The task: find the strain along [0001] under uniaxial stress at which ReB2 (P6_3/mmc) has a volume per atom of 9.11 Å³, within 0.01 Å³. We use r2SCAN in the unnamed plane-wave code for each run. Keep the available settings in mind. They are -1, -0.5, 0, +0.5 and +1 %, and nothing in between.

First run: at −0.5 %, we get 9.04 Å³. The last value was too low. Since stretching a crystal usually gives it more volume, the right move is toward 0 %. The result there is 9.08 Å³. A straight line through the last two runs reaches the target at about +0.37 %. The nearest available setting is +0.5 %. It gives 9.11 Å³. The search ends here, after three runs, since this result meets the target within the tolerance.